The aim of this part is to find the share of Ga replaced by Al at which the volume per atom of GaInSeS (P3m1) reaches 25.047 Å³, to within 0.009 Å³, using PBE+D3(BJ) calculations in the unnamed code. Only the settings 0, 33.3, 66.7, 83.3 and 100 % were available for the runs.

Starting at 66.7 %, the calculation returns 25.156 Å³.
As the value so far is too high and one run gives no direction, a second calculation at 0 % was carried out, with the result 25.221 Å³.
Since the last change moved the value away from the target, I went to the other side instead, to 100 %, where the result is 25.044 Å³.
This value is sufficiently close to the target, and so no further runs were needed.